# SiSn2C (P3m1): finding the strain along [0001] under uniaxial stress that gives the wanted volume per atom

Here we look for a strain along [0001] under uniaxial stress that brings the volume per atom of SiSn2C (P3m1) to 21.53 Å³. The tolerance is 0.02 Å³. The runs use PBEsol in VASP 6.6.1. Keep the available settings in mind. They are -1.2, 0, +1.2 and +2.4 %, and nothing in between.

The first try is at 0 %, and it gives 21.29 Å³. With the value too low, we look to what we know: stretching a crystal usually gives it more volume. This points to +2.4 %, which gives 21.53 Å³. Good, that is within the tolerance. No more runs are needed.